The search described below seeks the share of Si replaced by Sn at which Si3Ge3N8 (C2) has a formation energy of −0.2868 eV/atom, within 0.0400 eV/atom, with every run done with PBEsol in CP2K. Runs are available at 0, 33.3, 66.7 and 100 % and at no other settings, which means the setting in question can only be one of these.

Starting at 0 %, the calculation gives −0.5773 eV/atom.

The first run sat at one end of the available settings, and its value came out too low. That left settings on one side only, so the search moved to 66.7 %, which gave −0.0592 eV/atom.

From a straight line through the last two runs, the target should be reached at about 37 %. The next run is therefore made at 33.3 %, the nearest setting available, and gives −0.3023 eV/atom.

The result is within the tolerance of the target, which concludes the search.